We searched for the biaxial strain in the (001) plane at which the mean nearest-neighbour distance of ScIn3N4 (Cm) equals 2.141 Å to within 0.001 Å. All runs used PET-OMat-S+D3(BJ) as implemented in UPET 0.3.1. Calculations are available only at 0, +0.8, +1.6 and +2.4 %.

We started at 0 % and obtained 2.135 Å. So far the result is too low. It is known that stretching a crystal usually moves its atoms apart. The search therefore moves to +1.6 %. There the value is 2.145 Å.

The last two runs define a straight line that meets the target at roughly +0.96 %. The nearest setting we could use was +0.8 %, and it gave 2.140 Å. This meets the tolerance. In total, the search required three runs.